BaZrO3 (cubic perovskite): share of Ba replaced by Sr required for a given volume per atom

Calculations with PBE in the unnamed plane-wave code are used to find the share of Ba replaced by Sr at which the volume per atom of BaZrO3 (cubic perovskite) equals 14.96 Å³ to within 0.03 Å³. The available settings are limited to 0, 25, 50, 75 and 100 %, and no runs are possible in between.

At 100 %, the first calculation yields 14.52 Å³.

With 75 %, the next run gives 14.67 Å³. This follows from the first run, which used the outermost setting and returned a value that was too low, so only one side of the range was left to search.

Fitting a straight line to the last two results puts the target near 27 %. A run at 25 %, the nearest available setting, yields 14.96 Å³.

The search ends here, since the result is close enough to the target. Total: three runs.